Which of 11 crystals that contain tin has a minimum direct gap of 1.489 eV, within 0.050 eV? Candidates are calculated one by one with r2SCAN+D3(BJ) in VASP. Earlier calculations supply mean nearest-neighbour distance for all candidates, listed below.

| candidate | structure | mean nearest-neighbour distance (Å) |
|---|---|---|
| Sn2Se3S | Pc | 2.643 |
| SnO2 | P6_3mc | 2.090 |
| GeSn3S8 | P2/m | 2.500 |
| Hf2SnS6 | C2/m | 2.520 |
| ZnSn2O3 | Cmm2 | 2.067 |
| SnS2 | P4_2/nmc | 2.414 |
| SiSn3Se4S4 | P-3m1 | 2.574 |
| MgSn3O4 | Pmm2 | 2.094 |
| CdSnS2 | R3m | 2.538 |
| Pt2SnSe3S3 | P3m1 | 2.510 |
| ZrSnS4 | P2/m | 2.553 |

Earlier results for crystals that contain tin show that a larger mean nearest-neighbour distance mostly comes with a smaller minimum direct gap. This guides the choice of candidate. Starting with MgSn3O4, the minimum direct gap comes out as 2.154 eV. This is too high, so a crystal with a larger mean nearest-neighbour distance comes next: GeSn3S8, whose mean nearest-neighbour distance is 2.500 Å. It gives 1.402 eV. Line through the last two results: mean nearest-neighbour distance ≈ 2.453 Å. Nearest candidate left is SnS2 at 2.414 Å. It gives 1.474 eV. The result is close enough to 1.489 eV, so this crystal is the one. Search finished.